Finding the thickness of a film with (111) faces that gives Rh (fcc) the right mean nearest-neighbour distance

At what thickness of a film with (111) faces does Rh (fcc) arrive at a mean nearest-neighbour distance of 2.6556 Å, give or take 0.0009 Å? The search below answers this with PBEsol calculations in GPAW. Runs are available at 6.6, 10.9, 15.3 and 19.7 Å and at no other settings.

At 15.3 Å, the opening run comes out at 2.6574 Å. This result is above the target, and one run alone cannot show which way the setting should move, so the next run is made at 10.9 Å, giving 2.6552 Å. That falls inside the tolerance, which brings the search to a close.